Calculations with N12 in VASP, one candidate at a time, are used to find which of 13 crystals that contain zirconium has a band gap of 4.366 eV, allowing 0.200 eV.

For every candidate, the mean atomic mass is known in advance and given in the following table.

| candidate | structure | mean atomic mass (u) |
|---|---|---|
| Zr2NbSiC4 | P3m1 | 43.94 |
| ZrWMoN3 | Imm2 | 68.84 |
| ZrO2 | Pbcn | 41.07 |
| Zr2TiGeO8 | I-4 | 35.91 |
| ZrTiZn2O6 | R3 | 36.58 |
| ZrO2 | fluorite | 41.07 |
| Zr2GeSnO8 | I-4 | 41.81 |
| ZrVMoN3 | Imm2 | 46.69 |
| ZrO2 | rutile | 41.07 |
| ZrCrMoN3 | Imm2 | 46.87 |
| Zr2SiGeO8 | I-4 | 34.26 |
| Zr6C5 | C2/m | 55.22 |
| ZrO2 | I4_1/amd | 41.07 |

Among crystals that contain zirconium, the mean atomic mass and the band gap tend to move in opposite directions in earlier results, so a higher mean atomic mass points to a smaller band gap. This helps decide where to look.

The search starts with Zr2GeSnO8, which gives 3.773 eV.

Since the value is below the target, the search moves to a crystal with a lower mean atomic mass, namely ZrO2 (Pbcn) (41.07 u), which gives 4.404 eV.

The result sits close enough to the target to settle the matter, and the search ends with this crystal after two runs.